Share of Se replaced by S as a handle on the mean nearest-neighbour distance of CaSn3Se4 (Pm-3m)

Let's find, for CaSn3Se4 (Pm-3m), the share of Se replaced by S at which the mean nearest-neighbour distance is 2.95 Å, allowing 0.01 Å either way. The calculations are done with r2SCAN in the unnamed code. The runs available to us cover 0, 25, 50, 75 and 100 %, and nothing in between.

First we try 25 %, which gives 2.98 Å. The result is too high. To find out which way to go, we need a second point, taken at 75 %, and it comes out at 2.92 Å. If the change were linear, the target would be at about 50 %. Nearest to that is 50 %, and the run there gives 2.95 Å. Close enough to 2.95 Å, and the search ends after three runs.